The aim is to find the pressure at which the lattice parameter a of ZnCuSn2O6 (R3) reaches 5.31 Å, within 0.01 Å. Calculations with PBE in VASP answer this. The set of possible settings was limited to 0, 4, 8 and 16 GPa.

The first run, at 0 GPa, gives 5.37 Å.
The result so far is too high. It is known that pressure usually shortens the lattice parameters. The next run therefore uses 8 GPa. It gives 5.31 Å.
This is close enough to the target value of 5.31 Å. The search therefore ends.